Matching a target density in Sn (diamond) by varying the biaxial strain in the (001) plane

The task is set for Sn (diamond). At which biaxial strain in the (001) plane does its density come to 5.365 g/cm³, within 0.010 g/cm³? Calculations with r2SCAN in GPAW are used to answer this. Runs are possible only at 0, +1.5, +3 and +4.5 %.

The starting point is 0 %. There, 5.605 g/cm³ is found.

The present value is too high. The side to search is set by a known relation: stretching a crystal usually lowers its density. Accordingly +1.5 % is used. It yields 5.518 g/cm³.

The target is placed at about +4.1 % by a straight line through the last two runs. The run at +4.5 %, the nearest setting, gives 5.364 g/cm³.

The result is close enough to 5.365 g/cm³, and the search is complete.

For reference, the runs are tabulated below in the sequence in which they were performed.

```
strain (%)  density (g/cm³)
0                     5.605
1.5                   5.518
4.5                   5.364
```